# Adjusting the strain along [110] under uniaxial stress to obtain the required transverse strain in ZrCoBi (half-Heusler)

For ZrCoBi (half-Heusler), the strain along [110] under uniaxial stress is sought at which the transverse strain equals -0.21 % within 0.04 %. The search uses r2SCAN as implemented in VASP 6.6.1. The available runs are restricted to -1.5, -0.75, +0.75 and +1.5 %.

The search begins at -1.5 %, where the value is 0.45 %.

The value so far is too high. Since a crystal that is stretched in one direction usually shrinks across it, the next setting lies on the side this indicates, and +0.75 % gives -0.22 %. That lies within tolerance of the target of -0.21 %, and the search stops after two runs.